Which of 9 crystals of space group I4/mmm has a maximum zone-centre phonon frequency without LO shift of 124.0 cm⁻¹, within 20.0 cm⁻¹? To answer this, the maximum zone-centre phonon frequency without LO shift of one candidate after another is calculated with PET-OMAD-S in UPET 0.3.1. The volume per atom of each candidate is already known from earlier calculations and is listed in the table below.

| candidate | volume per atom (Å³) |
|---|---|
| W3As4 | 15.7 |
| SnPb4Se5 | 28.0 |
| Al4Ag3 | 16.3 |
| LuCu2Si2 | 14.8 |
| Zr2HfCN2 | 11.9 |
| Ti2Ag | 16.5 |
| Ga4Ag3 | 17.0 |
| In2AuSn2 | 23.9 |
| Sc2AlN3 | 10.3 |

In earlier results for crystals of space group I4/mmm, candidates with a larger volume per atom have mostly had a lower maximum zone-centre phonon frequency without LO shift. This is used here to narrow the choice. The first calculation, for Zr2HfCN2, yields a maximum zone-centre phonon frequency without LO shift of 583.6 cm⁻¹. The result lies above the target, so the next choice is In2AuSn2, with a larger volume per atom of 23.9 Å³. This gives 116.0 cm⁻¹. This is the crystal the search was looking for, so no further candidates need to be checked.